# Finding the pressure that gives CO2 (Pa-3) the wanted band gap

For CO2 (Pa-3), I searched for the pressure that gives a band gap of 7.300 eV, within 0.030 eV. The runs used LAK in VASP. Before these calculations, the structures were relaxed with HSE06+D3. The settings available to me are 0, 1.5, 3 and 6 GPa, and nothing in between.

At 0 GPa, the first result is 7.096 eV.

Since the first run already used a setting at the end of the range, there was nowhere to go but back. Its value had been too low. I moved to 1.5 GPa. That run gives 7.288 eV. That result meets the target within the tolerance. No further runs are needed.